Tuning the density of LaPd5 (P6/mmm) by biaxial strain in the (0001) plane

Calculations with r2SCAN in VASP are used to find a suitable biaxial strain in the (0001) plane for LaPd5 (P6/mmm). The target is a density of 9.897 g/cm³. The tolerance is 0.030 g/cm³. The available settings are limited to -3, -1.5, 0, +1.5 and +3 %.

A first calculation is made at +3 %. It returns 9.747 g/cm³.

The current value is too low. It is known that stretching a crystal usually lowers its density. The search therefore moves to +1.5 %, which gives 9.895 g/cm³.

The target of 9.897 g/cm³ is reached within the tolerance. The search stops after two runs.